# Matching a required maximum zone-centre phonon frequency without LO shift within a set of crystals that contain tin

The task is to find which of 14 crystals that contain tin has a maximum zone-centre phonon frequency without LO shift of 799.68 cm⁻¹, within 30.00 cm⁻¹. The maximum zone-centre phonon frequency without LO shift is calculated with PBEsol in VASP 6.6.1, one candidate at a time.

The mean atomic mass is already known for all candidates. It is listed in the following table.

| candidate | structure | mean atomic mass (u) |
|---|---|---|
| InSn | CsCl type | 116.8 |
| Si3Ge3Sn2 | P3m1 | 67.4 |
| Zn3CdSiSnO8 | R3m | 41.7 |
| Rb2SnBr6 | Fm-3m | 85.5 |
| Ag2HgSn | F-43m | 133.8 |
| TaAlSn2O6 | Fm-3m | 54.1 |
| ZnSnS2 | Pm | 62.1 |
| BaSn2PbO6 | I4mm | 67.8 |
| CoAg2Sn2 | P-6m2 | 102.4 |
| KSnPBr2 | P-6m2 | 69.7 |
| TiSiSn2O8 | Cmm2 | 36.8 |
| MgSnPbSe3 | P3m1 | 97.9 |
| ZnSnSe2 | R-3m | 85.5 |
| ScAuSn | half-Heusler | 120.2 |

The choice is guided by what earlier results show for crystals that contain tin: a higher mean atomic mass usually comes with a lower maximum zone-centre phonon frequency without LO shift. First we calculate ZnSnS2, which gives 294.20 cm⁻¹. Too low. Following the rule of thumb, we choose Zn3CdSiSnO8, whose mean atomic mass of 41.7 u is lower, and find 748.42 cm⁻¹. Joining the last two results by a straight line, we expect the target at a mean atomic mass of about 39.4 u. Among those left, TiSiSn2O8 (36.8 u) is nearest and gives 794.23 cm⁻¹. With this, the crystal that matches the target of 799.68 cm⁻¹ has been found.